### PdIr2 (I4/mmm): determination of the strain along [001] under uniaxial stress that yields a target density

For PdIr2 (I4/mmm), the strain along [001] under uniaxial stress is varied until the density comes within 0.010 g/cm³ of 18.811 g/cm³, with each setting calculated in UPET 0.3.1 at the PET-MAD-S 1.6 level. Runs are restricted to the settings -4.5, -3, -1.5 and 0 %.

A first calculation at −3 % yields 19.008 g/cm³. The value obtained so far is too high. Since stretching a crystal usually lowers its density, the next run is made with −1.5 %, which gives 18.919 g/cm³. From a linear estimate based on the last two results, the target is expected near +0.3 %. The closest setting that can be used is 0 %, where 18.815 g/cm³ is obtained. This is within the tolerance around the target of 18.811 g/cm³, and the search is ended after three runs.